Films that contain palladium: matching a target surface energy

Target: a surface energy of 0.702 J/m², within 0.040 J/m². The candidates are 8 films that contain palladium. Their surface energy is calculated one by one with r2SCAN in GPAW.

Each candidate already has a calculated mean nearest-neighbour distance. The values are as follows.

| candidate | crystal structure | film | mean nearest-neighbour distance (Å) |
|---|---|---|---|
| CaPd2Ge2(100) | I4/mmm | 6.4 Å | 2.5819 |
| Pd4Se(001) | P-42_1c | 11.3 Å | 2.4606 |
| CaPd2As2(100) | I4/mmm | 4.3 Å | 2.5235 |
| Al2Pd(311) | antifluorite | 8.9 Å | 2.5014 |
| PdRuGe2(010) | Pmn2_1 | 17.4 Å | 2.4796 |
| PdPtAs4(001) | P2_1/c | 12.0 Å | 2.4354 |
| PdGe(010) | Pnma | 3.6 Å | 2.5099 |
| In2Pd(010) | I4/mmm | 7.3 Å | 2.8254 |

The candidates are films that contain palladium. For such films that contain palladium, earlier results link a larger mean nearest-neighbour distance with a lower surface energy in most cases. The choice relies on this link. The first candidate is CaPd2Ge2(100). Its surface energy comes out at 1.083 J/m². The result is above the target. So a crystal with a larger mean nearest-neighbour distance comes next: In2Pd(010), at 2.8254 Å. It yields 0.703 J/m². That is the crystal looked for. No further candidates are needed.